At which biaxial strain in the (0001) plane does the density of NbN (WC type) come to 7.98 g/cm³, within 0.01 g/cm³? We run rev-vdW-DF2 calculations in Quantum ESPRESSO 7.5 to find out. At present the workflow accepts just the settings 0, +0.75, +1.5 and +2.25 %.

At 0 %, the first calculation yields 8.17 g/cm³. The result so far is too high. Since stretching a crystal usually lowers its density, the search moves to +1.5 %, which gives 7.98 g/cm³. That meets the tolerance, and the search for 7.98 g/cm³ ends here.